At what biaxial strain in the (001) plane does the volume per atom of Zn5HgSe6 (Pm) reach 24.41 Å³, to within 0.05 Å³? In this example we answer that question with r2SCAN calculations in VASP. We are limited to a fixed set of settings here, namely -1, 0, +1 and +2 %, so no other values can be chosen.

We begin at 0 %, which gives 23.77 Å³.
At the moment the value is too low. It helps to recall that stretching a crystal usually gives it more volume. Following this, we choose +2 %, and the result is 24.41 Å³.
That falls within the tolerance, and the search is complete.